Locating a target band gap among crystals of space group P3m1

Calculations with LDA (VWN) in FLEUR MaX-R8.1 are made for one candidate at a time, to find which of 11 crystals of space group P3m1 has a band gap of 1.51 eV within 0.10 eV. Prior to these calculations, the structures had been relaxed with LDA. Each candidate is listed below with its mean atomic mass, known in advance.

| candidate | mean atomic mass (u) |
|---|---|
| CaZrO3 | 35.86 |
| GaAl3N4 | 25.84 |
| Ga3As2P | 65.00 |
| LaScO3 | 46.37 |
| Mg3ZnSe4 | 56.77 |
| Al3AsP2 | 36.30 |
| In3AsP2 | 80.22 |
| Mg3ZnO4 | 25.29 |
| LuScO3 | 53.58 |
| Ga3AsPN | 54.85 |
| MgZn2O3 | 33.84 |

The choice is guided by earlier results for crystals of space group P3m1, in which those with a higher mean atomic mass mostly have a smaller band gap.

The search starts with GaAl3N4, giving 3.53 eV.

The result exceeds the target, and a candidate with a higher mean atomic mass is therefore chosen, namely LuScO3 (53.58 u). It yields 3.53 eV.

The value lies above the target. The next candidate, In3AsP2, has a higher mean atomic mass (80.22 u) and yields 0.16 eV.

Linear estimation from the last two results gives a mean atomic mass of about 69.55 u. The nearest remaining candidate, Ga3As2P (65.00 u), is calculated and gives 0.81 eV.

As the value is too low, Mg3ZnSe4 is calculated next, its mean atomic mass being lower at 56.77 u. The result is 1.85 eV.

The search was stopped after five runs. A mean atomic mass between 56.77 u and 65.00 u is indicated for the wanted crystal, but none of the remaining candidates lies in that interval. The nearest value, 1.85 eV, was found for Mg3ZnSe4.